# Adjusting pressure to reach a target mean nearest-neighbour distance in AlBN2 (P3m1)

Calculations at the rev-vdW-DF2 level in VASP 6.6.1 are used here to find at which pressure the mean nearest-neighbour distance of AlBN2 (P3m1) equals 1.656 Å, within 0.001 Å. The available settings are 0, 2, 4, 6 and 8 GPa, and runs at settings in between are not possible.

The search begins at 2 GPa, which gives 1.666 Å. At present the value is too high. Physics tells us that pressure usually brings the atoms closer together, so 4 GPa comes next. Its result is 1.663 Å. Following a linear estimate from the last two results, the target lies near 8.7 GPa, so the next run is at 8 GPa. It gives 1.656 Å. That is close enough to 1.656 Å, and the search stops after three runs.